Which biaxial strain in the (010) plane gives the wanted mean nearest-neighbour distance for Zn2SiGeP4 (Pc)

The question was which biaxial strain in the (010) plane brings the mean nearest-neighbour distance of Zn2SiGeP4 (Pc) to 2.3033 Å, give or take 0.0010 Å. I answered it with PBEsol runs in VASP 6.6.1. We can only run it at 0, +1.2, +2.4 and +3.6 %.

I began with a run at 0 %. It came out at 2.2817 Å. The value so far is too low. We know that stretching a crystal usually moves its atoms apart. So I tried +1.2 % next. It gives 2.2919 Å. A linear estimate from the last two runs puts the target near +2.5 %. I used +2.4 %, the closest setting available. The result was 2.3004 Å. The step helped but fell short. So I went further, to +3.6 %. That gave 2.3078 Å. Between +2.4 % and +3.6 % there is no other setting. The target of 2.3033 Å is between their results, yet neither is within the tolerance. So I stop here. The closest is +2.4 %, at 2.3004 Å. Interpolating gives about +2.9 %.